### Step by step: setting the lattice parameter a of VAlBi (P3_112) with the share of Bi replaced by Sb

At which share of Bi replaced by Sb does the lattice parameter a of VAlBi (P3_112) reach 5.0252 Å? We allow a tolerance of 0.0090 Å and find the answer with PBE calculations in VASP. Before we look for an answer, keep in mind that calculations can only be run at a fixed set of settings, namely 0, 33.3, 66.7 and 100 %.

The first run, at 0 %, gives 5.1953 Å. With 33.3 %, the next run gives 5.1333 Å. We chose this setting because the first run, made at one end of the range, gave a value that was too high, which leaves only the settings on one side. A straight line through the last two runs reaches the target at about 91 %. The nearest setting available is 100 %, and it gives 5.0202 Å. This is close enough to the target of 5.0252 Å, so the search ends after three runs.